For MgZn5S6 (Cm), the pressure giving a band gap of 4.450 eV, within 0.020 eV, was sought. The runs used PBE0@PBE in GPAW. All crystals were taken in structures that had already been relaxed with PBE. Runs were available for 0, 2, 4, 6 and 8 GPa, and only for these.

At 0 GPa, the starting point, the result was 4.056 eV.

The first run used a setting at one end of the range and gave a value that was too low. The search therefore moved to the only side left and tried 4 GPa, which gave 4.326 eV.

A linear estimate from the last two runs put the target at about 5.8 GPa. The run was made at 6 GPa, the closest setting available, and gave 4.441 eV.

With this the target of 4.450 eV was met within the tolerance, and the search stopped.